The question is at which biaxial strain in the (0001) plane the volume per atom of Zr2MoN3 (P-3m1) reaches 11.35 Å³, within 0.02 Å³. I approached it with PET-OMAD-S calculations in UPET 0.3.1. Runs are possible at -2, -1, 0, +1 and +2 % and at no other settings.

At +1 %, the calculation gives 11.22 Å³. At this point the result is too low. It is known that stretching a crystal usually gives it more volume, so the search moves to +2 %. This gives 11.34 Å³. At +2 %, the result of 11.34 Å³ meets the target of 11.35 Å³. This took two runs.